Among films with (110) faces that contain nitrogen, one with the right minimum direct gap

Which of 14 films with (110) faces that contain nitrogen has a minimum direct gap of 1.938 eV, within 0.100 eV? To find out, the minimum direct gap is calculated with r2SCAN in VASP, one candidate at a time. Earlier calculations give the mean nearest-neighbour distance of each candidate, as listed below.

```json
[
  {"candidate": "ScAlN2(110)", "crystal structure": "P4/mmm", "film": "6.4 Å", "mean nearest-neighbour distance (Å)": 2.0646},
  {"candidate": "YScInN3(110)", "crystal structure": "I4mm", "film": "4.7 Å", "mean nearest-neighbour distance (Å)": 2.2269},
  {"candidate": "CuSi2N3(110)", "crystal structure": "Cmc2_1", "film": "9.5 Å", "mean nearest-neighbour distance (Å)": 1.7309},
  {"candidate": "ScN(110)", "crystal structure": "zinc blende", "film": "5.1 Å", "mean nearest-neighbour distance (Å)": 2.0429},
  {"candidate": "CuPN2(110)", "crystal structure": "I-42d", "film": "9.3 Å", "mean nearest-neighbour distance (Å)": 1.7139},
  {"candidate": "Al2Ga3N5(110)", "crystal structure": "–", "film": "8 Å, Al at the surface", "mean nearest-neighbour distance (Å)": 1.9851},
  {"candidate": "ScInN2(110)", "crystal structure": "P4/mmm", "film": "9.1 Å", "mean nearest-neighbour distance (Å)": 2.2321},
  {"candidate": "Ge2N2O(110)", "crystal structure": "Cmc2_1", "film": "14.8 Å", "mean nearest-neighbour distance (Å)": 1.7770},
  {"candidate": "Si2N2O(110)", "crystal structure": "Cmc2_1", "film": "9.4 Å", "mean nearest-neighbour distance (Å)": 1.6466},
  {"candidate": "InN(110)", "crystal structure": "zinc blende", "film": "3.5 Å", "mean nearest-neighbour distance (Å)": 2.0505},
  {"candidate": "Al3As2N(110)", "crystal structure": "–", "film": "12 Å, N at the surface", "mean nearest-neighbour distance (Å)": 2.1917},
  {"candidate": "Sc4InN5(110)", "crystal structure": "I4/mmm", "film": "4.5 Å", "mean nearest-neighbour distance (Å)": 2.1549},
  {"candidate": "YN(110)", "crystal structure": "rock salt", "film": "8.6 Å", "mean nearest-neighbour distance (Å)": 2.3271},
  {"candidate": "Al2InN3(110)", "crystal structure": "Cmc2_1", "film": "9.8 Å", "mean nearest-neighbour distance (Å)": 1.8935}
]
```

Within films with (110) faces that contain nitrogen, earlier results link a larger mean nearest-neighbour distance to a smaller minimum direct gap in most cases. That link steers the choice.

The first candidate is Ge2N2O(110), with a minimum direct gap of 2.723 eV. That is too high, so the next candidate should have a larger mean nearest-neighbour distance: Al2InN3(110), at 1.8935 Å. It gives 2.034 eV. The value lies within the tolerance, which makes this crystal the answer to the search.